The aim is to set the strain along [0001] under uniaxial stress so that Mg2ZnO3 (P-3m1) reaches a band gap of 3.29 eV, to within 0.01 eV. Calculations with PBEsol+D3(BJ) in the unnamed plane-wave code are used for this. Calculations can be run at -1.5, -1, -0.5 and 0 %, and at no other setting.

A first calculation at −0.5 % gives 3.27 eV. The result lies below the target, and one run gives no direction. So we also run at 0 %, which gives 3.24 eV.

From the last two runs, a linear estimate gives roughly −0.83 %. The closest setting we can use is −1 %. There the value is 3.30 eV. This meets the target of 3.29 eV. We stop here.